For Pb2SeS (R-3m), we looked for the strain along [1-100] under uniaxial stress at which the mean nearest-neighbour distance was 3.0188 Å, give or take 0.0006 Å. We ran PET-MAD-S 1.6 in UPET at one setting after another. We could only run calculations at -1.5, -1, -0.5 and 0 %, so we limited the search to these settings.

We began with a run at 0 %, which gave 3.0231 Å. At this point the value was too high. We knew that stretching a crystal usually moves its atoms apart, so we chose -1 % as the next setting, on the side that this pointed to. It gave 3.0147 Å. The last two runs defined a straight line, which met the target at about -0.51 %. We chose -0.5 % as the nearest setting, and it gave 3.0189 Å. That was close enough, and the search ended here.